We look among 14 crystals that contain lutetium for one with a minimum direct gap of 3.32 eV, within 0.10 eV. The candidates are calculated one after the other with PBE, using CP2K.

Each candidate's formation energy, known from earlier work of this kind, is given in the table that follows.

```json
[
  {"candidate": "LuSc2Al3O9", "structure": "Cmmm", "formation energy (eV/atom)": -2.9194},
  {"candidate": "Lu2Zr2O7", "structure": "Fd-3m", "formation energy (eV/atom)": -3.4068},
  {"candidate": "LuYO3", "structure": "R32", "formation energy (eV/atom)": -3.5208},
  {"candidate": "La2LuAlO6", "structure": "Cm", "formation energy (eV/atom)": -3.1768},
  {"candidate": "LuYSc2O6", "structure": "P4/mmm", "formation energy (eV/atom)": -2.9986},
  {"candidate": "Lu2TaPO8", "structure": "Cm", "formation energy (eV/atom)": -2.7989},
  {"candidate": "Lu2InN3", "structure": "Immm", "formation energy (eV/atom)": -1.1227},
  {"candidate": "LuScAl2O6", "structure": "P4/mmm", "formation energy (eV/atom)": -2.9520},
  {"candidate": "LuYIn2O6", "structure": "I-42m", "formation energy (eV/atom)": -2.1353},
  {"candidate": "La2LuAlO6", "structure": "R3", "formation energy (eV/atom)": -3.1519},
  {"candidate": "K2LaLuS4", "structure": "C2/m", "formation energy (eV/atom)": -1.9147},
  {"candidate": "LuVS4", "structure": "I4_1/amd", "formation energy (eV/atom)": -1.2274},
  {"candidate": "LuTaO4", "structure": "R-3m", "formation energy (eV/atom)": -3.1294},
  {"candidate": "LuYAl2O6", "structure": "R32", "formation energy (eV/atom)": -3.2502}
]
```

The choice is guided by earlier results for crystals that contain lutetium, in which those with a higher formation energy mostly have a smaller minimum direct gap.

For the first candidate, LuSc2Al3O9, the minimum direct gap comes out at 1.99 eV. That is too low, so the next candidate is a crystal with a lower formation energy: LuYO3, whose formation energy is -3.5208 eV/atom. It gives 4.35 eV. The last two results, taken on a straight line, point to a formation energy of about -3.2583 eV/atom. We therefore take LuYAl2O6, whose formation energy of -3.2502 eV/atom is nearest, and obtain 5.29 eV. The result for LuYAl2O6 moved away from the target, against the rule of thumb, so formation energy is not all that counts. The search goes on. As the result lies above the target, the next choice is LuScAl2O6, with a higher formation energy of -2.9520 eV/atom. It gives 2.08 eV. From the last two results, a straight line suggests a formation energy of about -3.0672 eV/atom. The remaining candidate closest to this is LuTaO4 (-3.1294 eV/atom), giving 3.00 eV. Assuming a straight line through the last two results gives an estimated formation energy of -3.1911 eV/atom. Of the candidates still open, La2LuAlO6 (Cm), with -3.1768 eV/atom, is closest. It gives 3.24 eV. La2LuAlO6 (Cm) meets the target with 3.24 eV, after six runs.